# The density of AuSn (NiAs type) as a function of share of Au replaced by Ag: locating a target value

Using PBEsol in VASP, we search for the share of Au replaced by Ag at which the density of AuSn (NiAs type) equals 11.5 g/cm³, give or take 0.2 g/cm³. Since calculations could be done at 0, 37.5, 50, 75 and 100 % only, the question must be answered among these values.

A first calculation at 50 % yields 10.0 g/cm³. Too low so far. Since one run alone does not show which way to go, a second one follows at 100 %, yielding 8.4 g/cm³. A straight line through the last two runs reaches the target at about 3 %. The nearest available setting is 0 %, which gives 11.6 g/cm³. That is close enough to 11.5 g/cm³, and the search stops after three runs.